# Finding the share of Te replaced by Se that gives BeTe (zinc blende) the wanted density

This section looks for the share of Te replaced by Se that brings the density of BeTe (zinc blende) to 4.816 g/cm³ within 0.040 g/cm³. Each run is a PBEsol calculation in Quantum ESPRESSO. The available settings are 0, 25, 50, 75 and 100 %. Nothing in between can be computed.

The first run, at 100 %, gives 4.331 g/cm³. The first run, at the outermost setting, gave a value that is too low. With that, the search can only move in one direction. Next comes 75 %, with a result of 4.587 g/cm³. From the last two runs, a linear estimate puts the target at roughly 53 %. We run at 50 %, as close as we can get, and obtain 4.806 g/cm³. That falls within the tolerance, so the search is finished.